This example shows how to search 13 crystals that contain gallium for a band gap of 0.5 eV, to within 0.1 eV, by calculating the band gap of one candidate at a time with r2SCAN in VASP. These calculations start from crystal structures that had been relaxed with another method, namely PBEsol. Before we start, here is the mean atomic mass of each candidate, which is known in advance.

| candidate | structure | mean atomic mass (u) |
|---|---|---|
| Sc2GaN3 | P-3m1 | 33.61 |
| Ga2Cd4AgIr | R3m | 111.15 |
| AlGa2In3N6 | P3m1 | 49.58 |
| Ga5InAs5P | P3m1 | 72.42 |
| Ga4InSb3As2 | I-4m2 | 90.88 |
| AlGa2As3 | Imm2 | 65.20 |
| LuGaN2 | R-3m | 68.18 |
| Ga2SbP | R3m | 73.05 |
| Al2GaInP4 | Cm | 45.30 |
| GaCuSeS | P3m1 | 61.08 |
| Al2Ga3Bi2Sb3 | R3m | 104.64 |
| Ga2InCu3Se3S3 | P31m | 64.83 |
| Al4GaInN6 | Cm | 31.38 |

A helpful pattern from earlier results on crystals that contain gallium is that a higher mean atomic mass usually comes with a smaller band gap. We follow it when choosing. Our first calculation is for Al2Ga3Bi2Sb3, and it gives 0.1 eV. That falls short of the target, so we choose a candidate with a lower mean atomic mass, namely Ga4InSb3As2 at 90.88 u. The calculation gives 0.1 eV. Since the value is too low, we look for a lower mean atomic mass. Ga2SbP has 73.05 u, and its result is 0.0 eV. With Ga2SbP, we have moved away from the target despite the rule of thumb. The mean atomic mass alone does not decide the result, and we carry on searching. Since the value is too low, we look for a lower mean atomic mass. Ga2InCu3Se3S3 has 64.83 u, and its result is 0.0 eV. Too low. Following the rule of thumb, we move to a lower mean atomic mass and try AlGa2In3N6 (49.58 u), which gives 0.4 eV. That is close enough to the target of 0.5 eV, so the search ends with this crystal.